Among 11 crystals that contain carbon, the search is for one with a density of 8.195 g/cm³ within 0.500 g/cm³, using PBEsol+D4 calculations in GPAW, one candidate at a time.

Each candidate's mean atomic mass, known beforehand, appears in the table below.

```json
[
  {"candidate": "ZrC", "structure": "NiAs type", "mean atomic mass (u)": 51.6},
  {"candidate": "HfC", "structure": "rock salt", "mean atomic mass (u)": 95.3},
  {"candidate": "NbC", "structure": "rock salt", "mean atomic mass (u)": 52.5},
  {"candidate": "Ta2CN", "structure": "P4/mmm", "mean atomic mass (u)": 97.0},
  {"candidate": "SiC", "structure": "wurtzite", "mean atomic mass (u)": 20.0},
  {"candidate": "HfC", "structure": "NiAs type", "mean atomic mass (u)": 95.3},
  {"candidate": "CaC2", "structure": "I4/mmm", "mean atomic mass (u)": 21.4},
  {"candidate": "ZrC", "structure": "rock salt", "mean atomic mass (u)": 51.6},
  {"candidate": "WC", "structure": "WC type", "mean atomic mass (u)": 97.9},
  {"candidate": "MgAl2C2", "structure": "P-3m1", "mean atomic mass (u)": 20.5},
  {"candidate": "Sc2C", "structure": "antifluorite", "mean atomic mass (u)": 34.0}
]
```

Among crystals that contain carbon, a higher mean atomic mass has mostly gone with a higher density in earlier results. The choice of candidates follows this trend.

First in line is Sc2C, whose density is 3.962 g/cm³.

This is too low, so a crystal with a higher mean atomic mass is next: ZrC (NiAs type), with 51.6 u. It gives 6.824 g/cm³.

Linear estimation from the last two results suggests a mean atomic mass of about 60.0 u. With 52.5 u, NbC is the nearest candidate left. It yields 8.029 g/cm³.

Its value matches the target of 8.195 g/cm³ within the tolerance, so the search ends here.